Question: at which pressure does the band gap of ScAgSe2 (P-3m1) reach 0.311 eV, within 0.007 eV? I answer it with LDA calculations in CP2K 2026.2. Before these calculations I had relaxed all crystal structures with PBEsol. Runs are possible at 0, 1, 2 and 3 GPa only, so I have to work with those points.

I start at 0 GPa, which gives 0.353 eV. My first run was at one end of the range of settings, and its value came out too high. That leaves only settings on one side, so I ran 1 GPa next. It gives 0.307 eV. Close enough to 0.311 eV. I stop the search after two runs.